### The lattice parameter a of CaAl2 (cubic Laves) and the share of Al replaced by Li needed to reach a given value

The question for CaAl2 (cubic Laves) is this: at which share of Al replaced by Li does its lattice parameter a come to 5.620 Å, within 0.010 Å? Calculations with PBEsol in VASP will tell us. In answering this, we are restricted to the settings at which a run can be made, namely 0, 25, 62.5 and 100 %.

Starting at 25 %, we obtain 5.656 Å.

That lies above the target. With only one run we do not yet know which way to move, so we add a run at 62.5 %, which yields 5.789 Å.

That step moved away from the target, so the next run is at 0 %, on the other side, and it yields 5.621 Å.

At 0 % we have 5.621 Å, close enough to 5.620 Å, and the search is complete after three runs.

The table below collects all of the runs just described, listed in the order in which they were carried out.

| share replaced (%) | a (Å) |
|---|---|
| 25 | 5.656 |
| 62.5 | 5.789 |
| 0 | 5.621 |